Among 13 crystals that contain hafnium, one with a refractive index of 1.87, within 0.03, is sought. The refractive index is calculated for one candidate at a time at the PBEsol level with VASP. For each candidate, the band gap obtained in earlier calculations is summarised in the table below.

| candidate | structure | band gap (eV) |
|---|---|---|
| HfTi2SnO8 | P2 | 3.1 |
| HfGeO4 | F-43m | 4.6 |
| HfTiGe2O6 | I4mm | 1.5 |
| Sr2HfTiO6 | Amm2 | 2.6 |
| Mg2HfTiO6 | I4/m | 2.6 |
| ZrHfSi2O8 | Imm2 | 3.0 |
| HfZnN2 | I4_1/amd | 1.0 |
| HfSiGe4N8 | R3m | 1.9 |
| HfSi2GeO8 | Pmmm | 1.8 |
| MgHfB2O6 | R-3 | 4.9 |
| ZrHfTi2O8 | P422 | 2.9 |
| Zr2HfSiO8 | C2/m | 2.5 |
| Sr2HfO4 | I4/mmm | 3.6 |

Earlier results for crystals that contain hafnium show that a larger band gap mostly goes with a lower refractive index, and this trend is used to guide the choice of candidates.

The search begins with HfTi2SnO8, for which a refractive index of 2.27 is calculated. Since this result is too high, a crystal with a larger band gap is selected next: MgHfB2O6, with 4.9 eV, which gives 1.87. This crystal is therefore the one sought, and the search was ended after two runs.